Which of 9 films that contain gallium has a surface energy of 0.80 J/m², to within 0.02 J/m²? To answer this, the surface energy is calculated with MACE-MPA-0+D3(BJ) in MACE for one candidate at a time.

The table below lists the mean nearest-neighbour distance of each candidate, taken from earlier calculations.

```json
[
  {"candidate": "GaAlAs2(010)", "crystal structure": "Cm", "film": "11.9 Å", "mean nearest-neighbour distance (Å)": 2.4403},
  {"candidate": "Sr2GaSbO6(100)", "crystal structure": "I4/m", "film": "5.5 Å", "mean nearest-neighbour distance (Å)": 2.0206},
  {"candidate": "GaInSb2(11-20)", "crystal structure": "R3m", "film": "4.5 Å", "mean nearest-neighbour distance (Å)": 2.6822},
  {"candidate": "Ga2InN3(010)", "crystal structure": "Cm", "film": "5.0 Å", "mean nearest-neighbour distance (Å)": 1.9248},
  {"candidate": "GaIn4As5(11-20)", "crystal structure": "R3m", "film": "6.4 Å", "mean nearest-neighbour distance (Å)": 2.5742},
  {"candidate": "GaBiO3(001)", "crystal structure": "C2/m", "film": "13.8 Å", "mean nearest-neighbour distance (Å)": 2.0413},
  {"candidate": "GaBP2(11-20)", "crystal structure": "R3m", "film": "5.2 Å", "mean nearest-neighbour distance (Å)": 2.0171},
  {"candidate": "Ga3In2As5(010)", "crystal structure": "Cm", "film": "6.2 Å", "mean nearest-neighbour distance (Å)": 2.4846},
  {"candidate": "Al2Ga3Sb5(100)", "crystal structure": "I-4m2", "film": "6.6 Å", "mean nearest-neighbour distance (Å)": 2.6297}
]
```

The choice is guided by a trend in earlier results for films that contain gallium: those with a larger mean nearest-neighbour distance mostly show a lower surface energy.

The first candidate is Ga2InN3(010), for which the surface energy comes out as 1.79 J/m². To lower the result, the search moves to a larger mean nearest-neighbour distance, selecting GaInSb2(11-20) (2.6822 Å). The value obtained is 0.52 J/m². Drawing a straight line through the two most recent results, the target corresponds to a mean nearest-neighbour distance of approximately 2.5152 Å. The closest remaining candidate is Ga3In2As5(010), at 2.4846 Å, which gives 0.73 J/m². A straight line through the last two results places the target at a mean nearest-neighbour distance of about 2.4187 Å. Of the remaining candidates, GaAlAs2(010) comes closest, with 2.4403 Å, and gives 0.80 J/m². This crystal is therefore the one sought, and the search ends.